Target: a band gap of 6.392 eV for GaPO4 (P3_121), within 0.050 eV, to be reached by adjusting the share of Ga replaced by Al. Runs use HSE06@PBE in GPAW. The crystal structures had been relaxed with PBE before these calculations. We can run at 0, 33.3, 66.7 and 100 %, nothing in between.

A first calculation at 33.3 % yields 6.550 eV. Too high. With one point the direction is unknown, so the next run is at 0 %, giving 6.306 eV. No setting meets the target of 6.392 eV. The results of 0 % and 33.3 %, neighbouring settings, lie on either side of it, but neither is within the tolerance. Closest is 0 %, with 6.306 eV. A straight line between the two results reaches 6.392 eV at about 12 %.